The goal is an elastic constant C12 of 100.2 GPa, within 4.0 GPa, among 11 crystals of three elements. The candidates are calculated one by one with SevenNet-0 in SevenNet 0.13.0.

For each candidate, the volume per atom is known from earlier work, and the table below summarises it.

```
candidate         structure  volume per atom (Å³)
GaAlSb2                 R3m                 30.21
InAgAu2               I-4m2                 19.00
Zr3Ge3N8                 R3                 14.03
Zn2PdPt              P4/mmm                 14.62
Mg3SeO2               P-3m1                 13.03
AgHF2                  R-3m                 14.48
InCu4Au               F-43m                 14.41
MgCu3O4                P3m1                 11.79
Fe2NiRu                R-3m                 11.75
Zr6ZnPt                Pm-3                 20.51
CsSrH3     cubic perovskite                 23.68
```

To pick candidates, we rely on what earlier results for crystals of three elements show: those with a larger volume per atom mostly have a lower elastic constant C12.

The search begins with InCu4Au, at 109.8 GPa. That is too high, so a crystal with a larger volume per atom is next: Zn2PdPt, whose volume per atom is 14.62 Å³. It gives 140.7 GPa. Contrary to the rule of thumb, Zn2PdPt takes us further from the target, which shows that the volume per atom alone does not decide the outcome. We carry on from here. Because the result is too high, we choose InAgAu2 next, whose volume per atom of 19.00 Å³ is larger. Its value is 102.7 GPa. With this result the search is complete, as this crystal is the one we set out to find.